For Na2MgSe2 (Ibam), the question was at which strain along [001] under uniaxial stress its transverse strain would equal -0.254 %, to within 0.050 %. Runs with PET-OMat-S in UPET 0.3.1 were made to answer it. The calculations were restricted to the settings -2.4, -1.2, +1.2 and +2.4 %, and no other values were accessible.

The first value obtained, at -1.2 %, was 0.256 %. The result up to this point had been too high. As a crystal that is stretched in one direction usually shrinks across it, +2.4 % lay on the side that should correct this, and it gave -0.467 %. A linear estimate from the last two runs put the target at about +1.3 %, so the next run was made at the nearest available setting, +1.2 %. It gave -0.241 %. That value was close enough to -0.254 %, and no further runs were made. In total the search took three runs.